## Locating a crystal of required longitudinal speed of sound among crystals that contain indium

Problem: from 14 crystals that contain indium, find a crystal with a longitudinal speed of sound of 4.72 km/s (tolerance 0.06 km/s). The longitudinal speed of sound is computed with LDA in SIESTA 5.4.2 for one candidate at a time.

Earlier calculations give the following values of mean nearest-neighbour distance for the candidates.

```
candidate             mean nearest-neighbour distance (Å)
GaInP2 (R3m)                                        2.394
In2Pd (antifluorite)                                2.732
In4Sb3P (P-43m)                                     2.666
InAuO2 (R-3m)                                       2.066
InN (wurtzite)                                      2.149
LiIn2Rh (Heusler)                                   2.765
AlIn2As3 (I-4m2)                                    2.542
AlInO3 (R3m)                                        1.923
Ga2InSb3 (P3m1)                                     2.660
GaInAsN (P3m1)                                      2.123
InAs (rock salt)                                    2.820
AlIn2Sb2P (I-4m2)                                   2.615
LiInSe2 (P3m1)                                      2.491
InSb2BrO4 (P4/mmm)                                  2.324
```

For crystals that contain indium, earlier results suggest that a larger mean nearest-neighbour distance usually comes with a lower longitudinal speed of sound, so the choice follows that trend. The first candidate is In2Pd. Its longitudinal speed of sound comes out as 3.89 km/s. The result is below the target. The next candidate should have a smaller mean nearest-neighbour distance, and LiInSe2 (mean nearest-neighbour distance 2.491 Å) gives 3.39 km/s. The result for LiInSe2 departs from the expected trend and takes the value away from the target, so the mean nearest-neighbour distance cannot be all that matters. The search continues. A candidate with a smaller mean nearest-neighbour distance should bring the value up. The next one is InN, whose mean nearest-neighbour distance is 2.149 Å, and it gives 5.37 km/s. Linear estimate from the last two results: the target should lie at a mean nearest-neighbour distance near 2.261 Å. The closest remaining candidate is InSb2BrO4, with 2.324 Å. Its result is 4.76 km/s. The search ends here after four runs: this crystal meets the target.